The goal is a mean nearest-neighbour distance of 2.395 Å, within 0.020 Å. We test 12 crystals of space group P3m1 one by one, using PBE+D4 in VASP. Below, each candidate appears with its known mean atomic mass.

| candidate | mean atomic mass (u) |
|---|---|
| Bi2Sb4Te5Se | 135 |
| Cd2BrCl3 | 69 |
| CuHgTeS | 106 |
| Al2GaCu2 | 50 |
| ZnHgTeS | 106 |
| MgCdS2 | 50 |
| Zn2Cd2SeS3 | 66 |
| Al2AsP | 40 |
| AlGa2N3 | 35 |
| Sb6Te5Se | 121 |
| Cu2SbI | 94 |
| AlGa2Sb3 | 89 |

Earlier results for crystals of space group P3m1 show that a higher mean atomic mass mostly goes with a larger mean nearest-neighbour distance. This guides the choice. The search begins with Bi2Sb4Te5Se, which gives 3.024 Å. This is too high, so a crystal with a lower mean atomic mass is next: Zn2Cd2SeS3, with 66 u. It gives 2.432 Å. Too high, so a crystal with a lower mean atomic mass is tried: Al2GaCu2, at 50 u, which gives 2.449 Å. For Al2GaCu2, the value went the wrong way. The mean atomic mass alone does not decide the result. We continue. Since the value is too high, we try Al2AsP. Its mean atomic mass of 40 u is lower. The result is 2.388 Å. It meets the target within the tolerance. The search ends after four runs.